We look for a crystal among 8 crystals of three elements whose minimum direct gap is 2.522 eV, to within 0.080 eV. Each candidate is calculated in turn, using r2SCAN in VASP.

The formation energy of each candidate is known from earlier calculations. The values are listed below.

```
candidate         structure  formation energy (eV/atom)
Sc2GaN3              Cmc2_1                      −1.502
Cs2HgO2              I4/mmm                      −1.158
GeSn3Se4                R3m                      −0.348
BaZnF4               Cmc2_1                      −3.425
In3AsP2               I-4m2                      −0.372
Zn4SeS3                  Pm                      −0.939
RbCdBr3    cubic perovskite                      −1.529
BaPdS2                 Imma                      −1.244
```

For crystals of three elements, earlier results link the formation energy and the minimum direct gap. Where the formation energy is higher, the minimum direct gap is mostly smaller. This guides the selection.

We start with In3AsP2. The calculation gives 0.687 eV. Too low, so we move to a lower formation energy. The candidate is Sc2GaN3, at −1.502 eV/atom. The calculation yields 1.413 eV. A straight line through the last two results puts the target at a formation energy of about −3.228 eV/atom. Of the crystals left, BaZnF4 comes nearest with −3.425 eV/atom, and it gives 5.388 eV. This is too high. A crystal with a higher formation energy is next: RbCdBr3, with −1.529 eV/atom. It gives 1.894 eV. After four runs, the screening stops without a suitable crystal. The wanted formation energy should lie between −3.425 eV/atom and −1.529 eV/atom, given the results and the rule that guided the search. No candidate left to try falls inside this window. The nearest value came from RbCdBr3, with 1.894 eV.